## Solving for pressure: the change in volume per atom of Al3B5N8 (Pmm2)

At which pressure does the change in volume per atom of Al3B5N8 (Pmm2) reach -8.939 %, within 0.300 %? rev-vdW-DF2 calculations in Quantum ESPRESSO answer this. Only 1.5, 3, 4.5 and 6 GPa are available as settings for the runs.

A first run at 1.5 GPa returns -3.774 %.

The run at the extreme setting returns a value above the target. This leaves settings on one side only, and the next candidate there is 4.5 GPa. It yields -8.837 %.

With this run the target -8.939 % is met within the tolerance. The search is complete after two runs.